The aim of this part of the work was to locate the biaxial strain in the (0001) plane for which the density of ZnCO3 (R-3c) equals 4.42 g/cm³ within a tolerance of 0.01 g/cm³. The calculations were carried out with r2SCAN in the unnamed code. Since runs are possible only at -0.8, 0, +0.8 and +1.6 %, the answer is restricted to these values.

An initial calculation at +1.6 % yields 4.39 g/cm³. It is known that stretching a crystal usually lowers its density. As the current result was too low, this pointed to +0.8 % as the next setting, and the run there gave 4.42 g/cm³. This value lies within the tolerance, so the search was complete after two runs.